**Finding the biaxial strain in its plane at which CrPSe4 (single layer) reaches a given ionisation energy**

Question: which biaxial strain in its plane gives CrPSe4 (single layer) an ionisation energy of 5.339 eV, to within 0.020 eV? Runs with VASP 6.6.1 at the PBEsol level settle it. No setting other than -2.4, -1.2, 0, +1.2 and +2.4 % can be run.

At +1.2 %, the starting value is 5.257 eV.

The value is too low. With only one point, the direction is unclear, so we try +2.4 %, which gives 5.335 eV.

The target, 5.339 eV, is met within tolerance, and the search ends.